**Adjusting the share of Ta replaced by Sb until NaTaO3 (cubic perovskite) has the required volume per atom**

The question is which share of Ta replaced by Sb gives NaTaO3 (cubic perovskite) a volume per atom of 11.894 Å³, to within 0.010 Å³. I answered it with LDA calculations in VASP 6.6.1. Runs are only available at 0, 33.3, 66.7 and 100 %.

The first run, at 0 %, gives 12.091 Å³. The value from the first run, at the edge of the available settings, is too high. That leaves one direction only, and 66.7 % gives 11.890 Å³. That meets the target of 11.894 Å³ within the tolerance, so no further runs are needed.